## Selecting a crystal by its mean nearest-neighbour distance from among crystals that contain indium

Which of 14 crystals that contain indium has a mean nearest-neighbour distance of 1.5490 Å, within 0.0300 Å? The mean nearest-neighbour distance is calculated for one candidate at a time, with r2SCAN in VASP.

The candidates and their known mean atomic mass are as follows.

\begin{tabular}{lrr}
\hline
candidate & structure & mean atomic mass (u) \\
\hline
CaAlIn & Imma & 60.63 \\
VInO3 & R3c & 42.75 \\
In2SbAs & Pmn2\_1 & 106.58 \\
Ga3InSbP3 & Cm & 67.33 \\
In3Cu2Au2Sn & Pmm2 & 123.03 \\
InP3O9 & Cc & 27.06 \\
Ga2InBi2As & I-4m2 & 124.52 \\
In4Cu3Sn & P4mm & 96.08 \\
In7Sb3P4 & R3m & 92.35 \\
Y3InN4 & Cmmm & 54.70 \\
In2BP3 & I-4m2 & 55.56 \\
Al2Ga5InAs8 & Cm & 69.80 \\
Ga2InP3 & Cmc2\_1 & 57.86 \\
InCuAu2Sn & P3m1 & 138.20 \\
\hline
\end{tabular}

The choice is guided by earlier results for crystals that contain indium, which show that those with a higher mean atomic mass mostly have a larger mean nearest-neighbour distance.

1. We begin with Ga2InBi2As, which gives 2.6685 Å.
2. The result exceeds the target. The next candidate therefore has a lower mean atomic mass: InP3O9 (27.06 u), which gives 1.5549 Å.

This crystal is therefore the one that was sought, and the search ends here.